The aim is to find the biaxial strain in the (001) plane at which Sr2ZrRuO6 (I4/m) has a mean nearest-neighbour distance of 2.0705 Å to within 0.0020 Å. Each run is a PBEsol calculation in VASP. No settings other than -4.5, -3, -1.5 and 0 % can be run.

The first run, at 0 %, gives 2.1107 Å. Because stretching a crystal usually moves its atoms apart, a value that is too high points to −1.5 % as the next setting. That run gives 2.0954 Å. A straight line through the two latest results crosses the target at roughly −3.9 %. With −4.5 % as the nearest available setting, the run gives 2.0708 Å. That matches the target of 2.0705 Å within the tolerance, and the search stops here.